At which pressure does ScTa2AlO8 (P2) have a lattice parameter c of 5.039 Å? A deviation of up to 0.006 Å is accepted. The search uses PET-OMat-S calculations run in UPET 0.3.1. The set of accessible settings is limited to 0, 4, 8 and 12 GPa.

The first setting is 0 GPa. It yields 5.050 Å. The last result was too high. It follows from physics that pressure usually shortens the lattice parameters. The search accordingly proceeds to 4 GPa. The run gives 5.018 Å. The settings 0 GPa and 4 GPa are neighbours in the range. The target of 5.039 Å lies between their results. Neither result is within the tolerance. The closer one is 0 GPa, with 5.050 Å. A straight line between the two results reaches the target at about 1.4 GPa.